At which biaxial strain in the (010) plane does the density of WMo4As3P2 (Cm) come to 8.83 g/cm³, within 0.01 g/cm³? This was determined from SevenNet-0 calculations performed in SevenNet 0.13.0. Runs are available at -2, -1, 0, +1 and +2 % and at no other settings.

The first run was performed at 0 % and gave 8.88 g/cm³.

It is known that stretching a crystal usually lowers its density. With the current value too high, the search moved to +1 %, where the result was 8.83 g/cm³.

With this value inside the tolerance, the search was concluded.